### Candidates among crystals of space group P-3m1 for a chosen c-axis lattice thermal conductivity at 300 K

The aim is to find which of 9 crystals of space group P-3m1 has a c-axis lattice thermal conductivity at 300 K of 6.25 W/(m K), to within 0.20 W/(m K). The c-axis lattice thermal conductivity at 300 K is calculated for one candidate at a time with PET-MAD-S 1.6 in UPET 0.3.1.

The table below gives the known mean atomic mass of every candidate.

<table>
<tr><th>candidate</th><th>mean atomic mass (u)</th></tr>
<tr><td>Ba3HfSn2O9</td><td>64.8</td></tr>
<tr><td>SrMg2Sb2</td><td>76.0</td></tr>
<tr><td>Sr3SeS2</td><td>67.7</td></tr>
<tr><td>AlGaAg2O4</td><td>47.1</td></tr>
<tr><td>CaZn2As2</td><td>64.1</td></tr>
<tr><td>CaCd2P2</td><td>65.4</td></tr>
<tr><td>YAl2N3</td><td>30.8</td></tr>
<tr><td>SrMg2N2</td><td>32.8</td></tr>
<tr><td>Li2SnN2</td><td>32.1</td></tr>
</table>

The choice is guided by earlier results for crystals of space group P-3m1: in these, the c-axis lattice thermal conductivity at 300 K is mostly lower where the mean atomic mass is higher.

First, YAl2N3 is calculated: 8.59 W/(m K).

This is too high, so a crystal with a higher mean atomic mass is tried next: SrMg2N2, whose mean atomic mass is 32.8 u. It gives 8.17 W/(m K).

The value is above the target. The next candidate has a higher mean atomic mass: AlGaAg2O4, at 47.1 u, which gives 22.87 W/(m K).

For AlGaAg2O4 the result moves away from the target, which shows that the mean atomic mass does not decide everything. As the result is too high, the search moves to a higher mean atomic mass, choosing SrMg2Sb2 (76.0 u). This gives 6.19 W/(m K).

That matches the target of 6.25 W/(m K), and the search stops after four runs.